We go through 8 films with (001) faces that contain oxygen one at a time, computing the ionisation energy with RPBE in SIESTA, until one lands within 0.1 eV of 6.9 eV. We take structures that were relaxed beforehand with PBE, not with the method of these calculations. Earlier calculations supply the band gap of the candidates. They appear in the following table.

| candidate | crystal structure | film | band gap (eV) |
|---|---|---|---|
| SrZrO3(001) | Pnma | 8.7 Å | 3.502 |
| MgTi2O5(001) | Cmcm | 5.1 Å | 2.704 |
| HfO2(001) | P2_1/c | 7.9 Å | 4.368 |
| Ag2CO3(001) | P2_1/m | 5.0 Å | 1.579 |
| HfSiO4(001) | I4_1/a | 7.9 Å | 4.562 |
| MoPbO4(001) | I4_1/a | 12.3 Å | 2.788 |
| ScTaO4(001) | P2/c | 7.7 Å | 2.995 |
| ScAlO3(001) | C2/m | 19.2 Å | 3.841 |

For films with (001) faces that contain oxygen, earlier results link a larger band gap to a higher ionisation energy in most cases. That guides which candidate comes next. First candidate: MgTi2O5(001). Its ionisation energy comes out at 5.6 eV. We need a higher value and turn to HfO2(001), with a larger band gap of 4.368 eV. It returns 6.9 eV. That settles it. This crystal is the one sought, found after two runs.